At which biaxial strain in the (0001) plane does the density of Ga3Pt2 (P-3m1) reach 12.212 g/cm³, within 0.010 g/cm³? Calculations with PET-MAD-S 1.6 in UPET answer this. The choice is limited to -0.75, 0, +0.75 and +1.5 %, since runs are possible only there.

The first run, at 0 %, gives 12.144 g/cm³. -0.75 % comes next and gives 12.211 g/cm³. It was chosen because the value so far is too low and stretching a crystal usually lowers its density. This is within the tolerance, so the search ends after two runs.